This search covers 13 crystals that contain arsenic. The target is a longitudinal speed of sound of 4.70 km/s, within 0.08 km/s, calculated with r2SCAN in VASP for one candidate at a time. Known values of the mean atomic mass for the candidates are as follows.

<table>
<tr><th>candidate</th><th>structure</th><th>mean atomic mass (u)</th></tr>
<tr><td>In3AsP2</td><td>I-4m2</td><td>80.22</td></tr>
<tr><td>Al3SbAs2</td><td>I-4m2</td><td>58.76</td></tr>
<tr><td>GaB2As3</td><td>P3m1</td><td>52.68</td></tr>
<tr><td>Ga4As3P</td><td>Amm2</td><td>66.83</td></tr>
<tr><td>Mg2SiGeAs4</td><td>I-4</td><td>56.13</td></tr>
<tr><td>Ga4SbAs3</td><td>P-43m</td><td>78.18</td></tr>
<tr><td>Ag3AsSe4</td><td>Pmn2_1</td><td>89.30</td></tr>
<tr><td>Al4SbAs2P</td><td>P-42m</td><td>51.31</td></tr>
<tr><td>Rh2As</td><td>antifluorite</td><td>93.58</td></tr>
<tr><td>AlGa5As6</td><td>P3m1</td><td>68.76</td></tr>
<tr><td>In2AsP</td><td>P3m1</td><td>83.88</td></tr>
<tr><td>In2CdSnAs4</td><td>I-42m</td><td>95.06</td></tr>
<tr><td>Ga2CdGeAs4</td><td>I-42m</td><td>78.02</td></tr>
</table>

Earlier results for crystals that contain arsenic show that those with a higher mean atomic mass mostly have a lower longitudinal speed of sound. This guides the choice of candidates.

The calculation for Ga4SbAs3, the first candidate, gives a longitudinal speed of sound of 4.82 km/s.

This is too high, so a crystal with a higher mean atomic mass is taken next: In3AsP2, whose mean atomic mass is 80.22 u. It gives 4.65 km/s.

This crystal fulfils the requirement. No further candidates are examined.